This section looks for the biaxial strain in the plane normal to [001] at which the shortest interatomic distance of BAs (zinc blende) is 2.103 Å, within 0.002 Å. All runs use PBE in the unnamed plane-wave code. Calculations can be carried out only at the following settings: -3, -2, -1.5, -1, -0.5, 0, +1.5, +2, +2.5 and +3 %.

The first run, at 0 %, gives 2.082 Å. At this stage the value is too low. Given that stretching a crystal usually moves its atoms apart, +3 % is the setting to try next, and it gives 2.115 Å. Drawing a straight line through the last two results points to about +1.91 %. At +2 %, the nearest setting available, the result is 2.104 Å. This is within the tolerance of the target, and the search ends.